### How the biaxial strain in the (010) plane can be chosen to give Si3GeSn4 (Pmm2) a required strain normal to the plane

The task is to find the biaxial strain in the (010) plane at which Si3GeSn4 (Pmm2) has a strain normal to the plane of -0.614 %, allowing a deviation of 0.100 %. To do so, we perform calculations with rSCAN in VASP 6.6.1. The available settings are limited to -2.4, -1.2, +1.2 and +2.4 %, and the answer must be sought among these.

We begin at +2.4 % and obtain -1.202 %. The value so far is too low. We know that a crystal that is stretched in a plane usually gets thinner across it, so the next setting to try is +1.2 %. It gives -0.571 %. This is within the tolerance of the target, so the search ends here after two runs. If we interpolate between the results, we find that exactly -0.614 % would be obtained at approximately +1.28 %.